For ScGaN2 (P3m1), the task is to tune the biaxial strain in the (0001) plane until the mean nearest-neighbour distance is 2.0112 Å, within 0.0010 Å. Each setting is calculated with PBE in VASP. The available settings are -3, -1.5, 0, +1.5 and +3 %, and any answer must come from this list.

The search begins at 0 %, with a result of 2.0066 Å.

Our current value was too low. Physics helps here: stretching a crystal usually moves its atoms apart. That fixes the side of the next setting, +3 %, and the run there gave 2.0212 Å.

A linear estimate from the two most recent runs gives about +0.9 %. The nearest available setting is +1.5 %, which yields 2.0140 Å.

The search ends without a match. The target, 2.0112 Å, falls between the results for the neighbouring settings 0 % and +1.5 %, and both lie outside the tolerance. We report +1.5 %, with 2.0140 Å, as the closest. A linear interpolation suggests the target would be reached at about +0.9 %.

All runs mentioned above appear in the table below, in the same order in which they were made.

```
strain (%)	mean nearest-neighbour distance (Å)
0	2.0066
3	2.0212
1.5	2.0140
```